Which of these 8 films that contain silver reaches a minimum direct gap of 1.120 eV, to within 0.100 eV? To find out, we run HSE06 calculations in the unnamed code, one crystal after another.

Each candidate's mean nearest-neighbour distance is known from previous calculations and is listed below.

```
candidate	crystal structure	film	mean nearest-neighbour distance (Å)
BaAgP(11-20)	P6_3/mmc	4.4 Å	2.7095
GaAg2BS4(100)	I-4	11.0 Å	2.1216
MgAg2GeTe4(100)	I-42m	15.8 Å	2.6469
BaAgSeF(100)	P4/nmm	4.3 Å	2.5820
Ag2SO3(001)	P2_1/c	9.4 Å	1.7633
AlAgHg2S4(100)	I-42m	8.6 Å	2.3181
InAg2BS4(100)	I-4	13.9 Å	2.1338
AlAgO2(10-10)	P6_3/mmc	7.5 Å	1.9284
```

For films that contain silver, earlier calculations suggest that as mean nearest-neighbour distance rises, minimum direct gap tends to fall. The choice of the next candidate follows this trend.

For BaAgSeF(100), the first candidate, we get 2.088 eV. That is too high, so we move to a crystal with a larger mean nearest-neighbour distance: BaAgP(11-20), at 2.7095 Å. It gives 1.159 eV. Since the value is within the tolerance, this is the crystal the search was meant to find.